**Search among crystals of space group I4_1/a that contain oxygen for a target static permittivity**

I looked among 10 crystals of space group I4_1/a that contain oxygen for a static permittivity of 17.2, within 0.9. The static permittivity was calculated for one candidate after another, with PBEsol in the unnamed plane-wave code.

Earlier calculations give the minimum direct gap of all candidates, as listed below.

| candidate | minimum direct gap (eV) |
|---|---|
| NbBiO4 | 3.0 |
| ScNbO4 | 3.6 |
| LaNbO4 | 4.3 |
| ThGeO4 | 4.1 |
| ZrGeO4 | 4.0 |
| LuNbO4 | 3.8 |
| BaWO4 | 4.7 |
| MgMoO4 | 2.4 |
| ZnMoO4 | 1.8 |
| ScVO4 | 2.4 |

I relied on a trend seen in earlier results for crystals of space group I4_1/a that contain oxygen: where the minimum direct gap is larger, the static permittivity mostly falls.

I started with NbBiO4, which gives 38.8.

Too high, so I looked for a larger minimum direct gap and took BaWO4 (4.7 eV). The result is 9.4.

The linear estimate from the last two results is a minimum direct gap of about 4.2 eV. Among the remaining crystals, LaNbO4 with 4.3 eV is nearest, and its result is 18.2.

After three runs, the search ends without a match. From the results so far and the rule that guided the search, I expected the wanted crystal to have a minimum direct gap between 4.3 eV and 4.7 eV, but none of the untried candidates falls in that range. The closest result was that of LaNbO4, at 18.2.